Sought: which of 12 crystals that contain magnesium has a band gap of 1.79 eV, within 0.10 eV. The band gap is calculated with PBEsol in the unnamed plane-wave code, one candidate at a time.

Values of mean nearest-neighbour distance from earlier calculations are given for each candidate in the table below.

| candidate | mean nearest-neighbour distance (Å) |
|---|---|
| SrMg2AlIn (I4mm) | 2.92 |
| MgHg4Te5 (I-4m2) | 2.81 |
| MgO2 (Pa-3) | 1.68 |
| Mg6SeS5 (P-62m) | 2.58 |
| MgC2 (P4_2/mnm) | 1.55 |
| BaMg2Hg3O6 (C2/m) | 2.05 |
| NaMgGaO3 (C2/c) | 1.93 |
| MgHg3Te4 (P-43m) | 2.80 |
| Mg4AgAu3 (Im-3m) | 2.82 |
| MgBeC4 (Cmmm) | 1.49 |
| MgZnCd3O5 (Cm) | 2.03 |
| MgZn3SeS3 (R3m) | 2.36 |

The choice was guided by earlier results for crystals that contain magnesium: where the mean nearest-neighbour distance is larger, the band gap is mostly smaller.

The first candidate is MgHg3Te4, with a band gap of 0.00 eV.

Too low. Next comes MgZnCd3O5, whose mean nearest-neighbour distance is smaller (2.03 Å). Result: 0.22 eV.

To bring the result up, MgBeC4 is calculated next, with a smaller mean nearest-neighbour distance of 1.49 Å. It gives 1.86 eV.

This crystal meets the target. The search was completed in three runs.